We searched 11 crystals that contain magnesium for a density of 12.969 g/cm³ within 0.300 g/cm³, calculating one candidate at a time with PBEsol in VASP.

Listed below is the mean atomic mass of each candidate, already known:

| candidate | mean atomic mass (u) |
|---|---|
| Mg3Cd3Se5S (P3m1) | 69.8 |
| Mg4Zr2SiGeN8 (P1) | 30.8 |
| MgBeGe2P4 (I-4) | 37.8 |
| MgHf2Nb (Pmm2) | 118.5 |
| Mg3PbSe2S2 (Cmmm) | 62.8 |
| Mg4AgAu3Sb4 (P-43m) | 106.9 |
| MgGa6Ir6 (P6/mmm) | 122.8 |
| MgPb2TeSe2 (Imm2) | 120.7 |
| Mg4ReN4 (P-43m) | 37.7 |
| MgCdO2 (P-4m2) | 42.2 |
| MgAl2S4 (spinel) | 29.5 |

The choice is guided by earlier results for crystals that contain magnesium: where the mean atomic mass is higher, the density is mostly higher.

The search begins with MgHf2Nb, at 9.787 g/cm³. Since the value is too low, we pick MgGa6Ir6 with its higher mean atomic mass (122.8 u) and obtain 13.041 g/cm³. The target, 12.969 g/cm³, is met within tolerance, so the search ends with this crystal after two runs.